Problem: for MnCoNi6 (Pmm2), which strain along [010] under uniaxial stress brings the density to 8.665 g/cm³ within 0.005 g/cm³? Each trial is a MACE-MPA-0 calculation in MACE. The search is restricted to -1, 0, +1 and +2 %, since no other settings can be run.

We begin at +2 % and obtain 8.591 g/cm³. So far the result is too low, and stretching a crystal usually lowers its density. This points to +1 %, which gives 8.625 g/cm³. A straight line through the last two runs reaches the target at about -0.2 %. The nearest available setting is 0 %, which gives 8.666 g/cm³. Close enough to 8.665 g/cm³, within the tolerance. Done.

The following table summarizes every run described above, in order.

```
strain (%)	density (g/cm³)
2	8.591
1	8.625
0	8.666
```